### Picking from crystals of space group P4/mmm that contain carbon a crystal with the right elastic constant C44

To find a crystal with an elastic constant C44 of 163.2 GPa (within 6.0 GPa) among 9 crystals of space group P4/mmm that contain carbon, I ran PET-OMat-S calculations in UPET, one candidate after another.

For each candidate, the formation energy is known from earlier work, and I've listed it below.

| candidate | formation energy (eV/atom) |
|---|---|
| Cr2Cu2C | 0.5239 |
| ZrHfSiC | -0.3880 |
| Lu6AlGaC2 | -0.5384 |
| Mn6GeSnC2 | -0.1064 |
| ZrCrCN | -0.5921 |
| HfTiV2C2N2 | -0.9658 |
| ZrTaC2 | -0.7996 |
| Na4Ca2CS2 | -0.2564 |
| Na4Mg2CS2 | -0.1616 |

Earlier results for crystals of space group P4/mmm that contain carbon show that those with a higher formation energy mostly have a lower elastic constant C44, and I used that to guide the choice.

I started with Na4Mg2CS2, which came out at 14.7 GPa. With the result too low, I turned to HfTiV2C2N2, which has a lower formation energy (-0.9658 eV/atom), and obtained 167.4 GPa. So this is the crystal in question, and the search ended after two runs.